Which of 15 films that contain tantalum reaches a density of states near the Fermi level of 0.907 states/eV per atom? A deviation of up to 0.040 states/eV per atom is accepted. The candidates are calculated one after the other, using r2SCAN in the unnamed code. Known values of the mean nearest-neighbour distance from earlier calculations are listed for all candidates.

```
candidate         crystal structure                    film  mean nearest-neighbour distance (Å)
TiTa2Si2(100)                P4/mbm                  13.2 Å                               2.5119
TaW(100)                       Cmmm                   9.6 Å                               2.6972
Ta6Nb(10-11)                    R-3                   8.2 Å                               2.7226
TaN(11-20)                  WC type                   8.9 Å                               2.1512
Ta10CoNiMo8(110)                  –  9 Å, Ni at the surface                               2.6693
Ta4W(100)                      I4/m                   3.6 Å                               2.6555
HfTaNbC3(010)                  Imm2                   4.5 Å                               2.1637
TaNbRu2(110)                 P4/mmm                   8.7 Å                               2.6367
TiTaCN(11-20)                   R3m                   4.6 Å                               2.0884
Ta8Au(001)                   I4/mmm                   3.4 Å                               2.6130
ZrTaC2(010)                    C2/m                   8.0 Å                               2.1773
TaSi2SnC2(11-20)               P3m1                   9.3 Å                               2.0267
TaAl3(100)                   I4/mmm                  11.5 Å                               2.6965
TiTaNb2C4(110)                 P4mm                   6.6 Å                               2.1357
TaMoO4(100)                    Cmmm                   3.5 Å                               1.9529
```

The choice of candidates relies on earlier results for films that contain tantalum. There, the density of states near the Fermi level mostly rises with the mean nearest-neighbour distance. Those with a larger mean nearest-neighbour distance mostly have a higher density of states near the Fermi level.

1. Run 1: HfTaNbC3(010). Result: 0.374 states/eV per atom.
2. The result falls short. The search moves to a larger mean nearest-neighbour distance. The candidate is TaNbRu2(110), at 2.6367 Å. The result is 0.881 states/eV per atom.

Its value meets the target of 0.907 states/eV per atom within the tolerance. The search stops with this crystal.